Our goal is a density of 5.077 g/cm³ for Ba2YCu5S6 (C2/m), within 0.008 g/cm³, and the setting we can change is the biaxial strain in the (100) plane. We find it by running PBE calculations in VASP. It helps to know from the start that runs are possible only at -1.5, -0.75, 0, +0.75 and +1.5 % and at no setting in between.

The search starts at 0 %, where the result is 5.037 g/cm³. At this point the result is too low. Here a basic fact helps us: stretching a crystal usually lowers its density. Following it, we choose -0.75 % for the next run and obtain 5.078 g/cm³. This is within the tolerance, so we stop. In total the search needed two runs.